We look for the crystal among 10 crystals that contain phosphorus whose effective hole mass is 0.12 mₑ, within 0.03 mₑ, and calculate the effective hole mass of one candidate at a time with PBE in the unnamed code. For each candidate, earlier calculations already provide the band gap. The following table summarises these values.

\begin{tabular}{lrr}
\hline
candidate & structure & band gap (eV) \\
\hline
AlGa2In2P5 & I-4m2 & 1.051 \\
Al3GaSbAs2P & Cm & 0.564 \\
SnP2H5CI3 & Amm2 & 1.081 \\
Al6As5P & Cm & 1.493 \\
Al2AsP & Cm & 1.479 \\
Ga4In4AsP7 & Pm & 0.664 \\
Ga6P5N & P31m & 0.568 \\
Y3ZnTlP4 & P-43m & 1.059 \\
InBSbP & R3m & 0.486 \\
Ba2Al4AsP3 & P2\_1 & 1.028 \\
\hline
\end{tabular}

The search draws on a trend among crystals that contain phosphorus: in earlier results, those with a larger band gap mostly show a larger effective hole mass. We begin with Ba2Al4AsP3 and obtain 0.64 mₑ. The value lies above the target, and InBSbP, with a smaller band gap of 0.486 eV, comes next. The calculation yields 0.13 mₑ. The result for InBSbP, 0.13 mₑ, meets the target, so the search stops after two runs.